For HfNb4C2N3 (R3m), the biaxial strain in the (0001) plane is varied until the volume per atom reaches 10.82 Å³, within 0.02 Å³. Each value comes from PBEsol in VASP. Runs are restricted to -1.6, -0.8, 0, +0.8 and +1.6 %, and no other settings can be requested.

The search begins at 0 %, with a result of 10.91 Å³. The current result is too high, and stretching a crystal usually gives it more volume. The search therefore moves to -1.6 % and obtains 10.71 Å³. A straight line through the last two runs reaches the target at about -0.72 %. The nearest available setting is -0.8 %, which gives 10.81 Å³. This matches the target of 10.82 Å³ within tolerance. The search stops after three runs.